Using VASP and r2SCAN, we sought the biaxial strain in the (001) plane at which the mean nearest-neighbour distance of CuBiTeO (P4/nmm) comes to 2.4984 Å, with a tolerance of 0.0005 Å. We can run at -1, -0.5, 0, +0.5 and +1 % and at no other setting.

Starting at 0 %, we obtain 2.5011 Å. Because stretching a crystal usually moves its atoms apart, a result that is too high points to -1 %. That run gives 2.4960 Å. A straight line through the last two runs reaches the target near -0.53 %. The nearest available setting, -0.5 %, gives 2.4985 Å. The target, 2.4984 Å, is met within tolerance, and the search ends.